# Crystals that contain fluorine: search for a given volume per atom

We searched 17 crystals that contain fluorine for one with a volume per atom of 16.050 Å³ (within 0.400 Å³). Candidates were calculated one after another with LDA in VASP 6.6.1.

The table below gives the known mean atomic mass of each candidate.

```
candidate         structure  mean atomic mass (u)
CsKWF6               P4/nmm                  52.2
CaClF                P4/nmm                  31.5
Cs2TlNiF6             Fm-3m                  64.3
PbClF          half-Heusler                  87.2
KLiF2                P4/mmm                  21.0
CsCdF3     cubic perovskite                  60.5
MoAsF                   R3m                  63.3
NaYF4                  R-3m                  31.3
CsHF2                I4/mcm                  43.0
ZnHgF4                 Cmmm                  57.0
CsTlF3                Fm-3m                  78.9
Cs2AgBiF6             Fm-3m                  69.7
CsSrF3     cubic perovskite                  55.5
Cs2NaAlF6             Fm-3m                  43.0
VOF                    R-3m                  28.6
BaClF                P4/nmm                  63.9
CdPbPF                P-6m2                  92.4
```

For crystals that contain fluorine, earlier results indicated that the volume per atom is mostly larger where the mean atomic mass is higher. The choice was guided by this. The search began with Cs2AgBiF6. Its volume per atom was 18.959 Å³. Too high. The next candidate, CsSrF3, had a lower mean atomic mass of 55.5 u and came out at 20.221 Å³. Against the rule of thumb, CsSrF3 took the result further from the target. The mean atomic mass alone did not decide it, and we continued. Since the result was too high, we chose NaYF4, with a lower mean atomic mass (31.3 u). Its result was 12.877 Å³. The value was below the target. We moved to a higher mean atomic mass and took CsKWF6 (52.2 u), which gave 16.435 Å³. That matched the target of 16.050 Å³, and no further crystals were checked.